### A screen of crystals that contain aluminium by density

Which of 10 crystals that contain aluminium has a density of 5.14 g/cm³, within 0.20 g/cm³? The density is calculated for one candidate at a time. The calculations use PBEsol in GPAW 26.7.0. No calculation is needed for the mean atomic mass. It is known for every candidate, as listed.

| candidate | structure | mean atomic mass (u) |
|---|---|---|
| Al2CuAu | P2_1/m | 78.6 |
| ScAlN2 | P3m1 | 25.0 |
| Ga3AlAs4 | I-42m | 67.0 |
| MnAlCoNi | P4mm | 49.9 |
| Ti4AlInC2 | P-6m2 | 44.7 |
| AlBN2 | Pmc2_1 | 16.5 |
| AlCu | P4/nmm | 45.3 |
| Al4Cu2W3 | C222 | 87.4 |
| Sr2TaAlO6 | C2/m | 47.9 |
| Al6Fe | Cmcm | 31.1 |

For crystals that contain aluminium, earlier results link two properties. When the mean atomic mass is higher, the density is mostly higher. The search follows this trend. Al2CuAu is calculated first. The result is 8.44 g/cm³. The value is too high. The next crystal, AlCu, has a lower mean atomic mass: 45.3 u. It gives 5.62 g/cm³. Draw a straight line through the last two results. It reaches the target near a mean atomic mass of 39.6 u. The closest remaining candidate is Ti4AlInC2, with 44.7 u. Its result is 5.24 g/cm³. That is close enough to 5.14 g/cm³. So this crystal is the answer. It took three runs.